Our aim is to tune the shear strain between [110] and [001] until the mean nearest-neighbour distance of AlSb (zinc blende) equals 2.661 Å within 0.001 Å, with every step computed using PET-OMAD-S in UPET 0.3.1. Runs can be made at 0, +0.75, +1.5 and +2.25 %, but not at values in between or beyond these.

The first run, at 0 %, gives 2.665 Å. The first run already used a setting at one end of the available range, and its value came out too high. Only settings on one side of it are therefore left to try, so the search moves on to +1.5 %, which gives 2.658 Å. A straight line through the last two runs reaches the target at about +0.86 %. The nearest available setting is +0.75 %, and there the result is 2.661 Å. Since this is within the tolerance, no further runs are needed, and the search ends after three runs.